Which of 12 films with (11-20) faces that contain sulfur has an ionisation energy of 4.8 eV, within 0.1 eV, is examined here with PBEsol in the unnamed code, the ionisation energy being calculated for one candidate at a time.

For each candidate, the band gap obtained in earlier calculations is given in the table below.

| candidate | crystal structure | film | band gap (eV) |
|---|---|---|---|
| Mg2Zn3S5(11-20) | R3m | 3.9 Å | 3.088 |
| Zn4CdS5(11-20) | R3m | 3.8 Å | 2.578 |
| Zn3Hg2SeS4(11-20) | R3m | 4.0 Å | 1.938 |
| MgCdS2(11-20) | P3m1 | 8.1 Å | 2.490 |
| CaFeSO(11-20) | P6_3mc | 5.6 Å | 0.182 |
| ZnCdSeS(11-20) | R3m | 12.0 Å | 1.433 |
| CaCu2S2(11-20) | P-3m1 | 3.8 Å | 1.519 |
| NaBiS2(11-20) | R-3m | 6.1 Å | 0.508 |
| Zn2SeS(11-20) | P3m1 | 9.7 Å | 2.191 |
| Zn2CdHgS4(11-20) | P3m1 | 9.8 Å | 1.546 |
| MgZn4Se4S(11-20) | R3m | 4.0 Å | 2.510 |
| Pb5Te2Se2S(11-20) | R3m | 8.8 Å | 0.982 |

Earlier results for films with (11-20) faces that contain sulfur show that those with a larger band gap mostly have a higher ionisation energy. This trend was used to guide the choice of candidates.

For MgCdS2(11-20), the first crystal calculated, the ionisation energy comes out as 6.4 eV.

To lower the result, a crystal with a smaller band gap is selected: Pb5Te2Se2S(11-20) (0.982 eV). Its calculation yields 4.8 eV.

The target of 4.8 eV is reached within the tolerance, and the search was completed after two runs with this crystal.